# Finding the pressure that gives TaSbO5 (I4mm) the wanted mean nearest-neighbour distance

Goal: find the pressure that brings the mean nearest-neighbour distance of TaSbO5 (I4mm) to 1.8456 Å within 0.0030 Å, using PBEsol calculations in VASP. Only the following settings can be run: 0, 5, 10, 15 and 20 GPa.

A first calculation at 10 GPa yields 1.8621 Å. It is known that pressure usually brings the atoms closer together. The value I have is too high, so I stepped to 15 GPa on the appropriate side and obtained 1.8460 Å. This is close enough to the target of 1.8456 Å, and the search ends after two runs.